**Search among films with (001) faces that contain oxygen for a given ionisation energy**

We seek, among 15 films with (001) faces that contain oxygen, one whose ionisation energy is 7.01 eV within 0.10 eV, calculating the ionisation energy of one candidate at a time with PBE in VASP. The table lists the mean nearest-neighbour distance of each candidate as obtained in earlier calculations.

\begin{tabular}{lrrr}
\hline
candidate & crystal structure & film & mean nearest-neighbour distance (Å) \\
\hline
MgHf2O5(001) & Cmcm & 5.2 Å & 1.936 \\
SiO2(001) & rutile & 4.0 Å & 1.667 \\
TiO2(001) & Pbcn & 9.9 Å & 1.835 \\
MgGeO3(001) & C2/m & 5.9 Å & 1.906 \\
ZnO(001) & rock salt & 8.7 Å & 2.153 \\
MgSiO3(001) & C2/c & 9.9 Å & 1.695 \\
ScGaO3(001) & C2/m & 5.9 Å & 1.882 \\
ZnP2O6(001) & C2/c & 4.7 Å & 1.567 \\
Ba2SnO4(001) & I4/mmm & 20.2 Å & 2.278 \\
La2SO6(001) & C2/c & 12.1 Å & 1.860 \\
Ba2TiO4(001) & I4/mmm & 6.7 Å & 2.223 \\
SrCO3(001) & Pnma & 12.7 Å & 1.549 \\
NiWO4(001) & P2/c & 5.0 Å & 1.817 \\
Zr3Ti3Se4O8(001) & – & 8 Å, Se at the surface & 2.074 \\
LuNbO4(001) & P2\_1 & 5.3 Å & 2.015 \\
\hline
\end{tabular}

The choice is guided by earlier results for films with (001) faces that contain oxygen, in which those with a larger mean nearest-neighbour distance mostly have a lower ionisation energy. Starting with LuNbO4(001), the ionisation energy comes out as 3.87 eV. The result falls short of the target. Next: ZnP2O6(001), whose mean nearest-neighbour distance is smaller (1.567 Å). Result: 8.26 eV. A straight line through the last two results puts the target at a mean nearest-neighbour distance of about 1.695 Å. Nearest among those left: MgSiO3(001) (1.695 Å), which gives 6.16 eV. The linear estimate for the mean nearest-neighbour distance is about 1.643 Å, and of the remaining candidates SiO2(001) comes nearest, with 1.667 Å. It gives 7.01 eV. The target is 7.01 eV, and this crystal meets it. Total: four runs.